**Finding a target longitudinal speed of sound among crystals that contain aluminium**

Which of 10 crystals that contain aluminium has a longitudinal speed of sound of 7.341 km/s, within 0.100 km/s? The longitudinal speed of sound is calculated with PBE in the unnamed plane-wave code, one candidate at a time. Here are the volumes per atom of all candidates, taken from earlier calculations.

| candidate | volume per atom (Å³) |
|---|---|
| Y2ScAlO6 (R3) | 12.4 |
| La2YAl3O9 (P-3m1) | 10.8 |
| ScAlSi2O7 (C2) | 10.7 |
| Al2CoRh (P4/mmm) | 12.6 |
| Al3GaB2N6 (Cm) | 9.1 |
| GaAlAs2 (P-4m2) | 23.6 |
| HfAlWC (R3m) | 15.0 |
| CaHfAl2O6 (P4/mmm) | 10.0 |
| Sc2AlGaN4 (Cm) | 10.4 |
| ScAl2In3N6 (P31m) | 13.9 |

In previous results for crystals that contain aluminium, the longitudinal speed of sound is mostly lower when the volume per atom is larger. That trend guides which candidate to try. First calculated: GaAlAs2, giving 5.214 km/s. Since the value lies below the target, we take HfAlWC, whose volume per atom is smaller at 15.0 Å³. Its result is 4.843 km/s. The calculation for HfAlWC moved away from the target. The volume per atom does not decide everything, and the search continues from here. Since the value lies below the target, we take Al3GaB2N6, whose volume per atom is smaller at 9.1 Å³. Its result is 10.060 km/s. A straight line through the last two results puts the target at a volume per atom of about 12.2 Å³. Of the crystals left, Y2ScAlO6 comes nearest, at 12.4 Å³, and gives 7.386 km/s. That matches the target 7.341 km/s within the tolerance, and the search ends after four runs.